We look among 8 crystals of space group Cm for a minimum direct gap of 0.877 eV, within 0.050 eV. The minimum direct gap is computed for a single candidate at a time, using r2SCAN+D3(BJ) in GPAW. Before these calculations, the structures had been relaxed with PBE.

The mean atomic mass of every candidate is already known. The table lists it.

\begin{tabular}{lr}
\hline
candidate & mean atomic mass (u) \\
\hline
Ga6As5P & 68.66 \\
Cd4Te3Se & 113.93 \\
Ga5InAs6 & 76.08 \\
Cd4SeS3 & 78.10 \\
Al4Ga4As3P5 & 47.90 \\
Ga3AlN4 & 36.52 \\
AlGaInAs3 & 72.72 \\
AlIn3O6 & 46.74 \\
\hline
\end{tabular}

Earlier results for crystals of space group Cm show a pattern. Those with a higher mean atomic mass mostly have a smaller minimum direct gap. This guides the choice of the next candidate.

1. First up is AlGaInAs3, with a minimum direct gap of 0.733 eV.
2. To bring the value up, we need a lower mean atomic mass. Ga6As5P has 68.66 u and gives 0.887 eV.

So the search has found its crystal. It took two runs.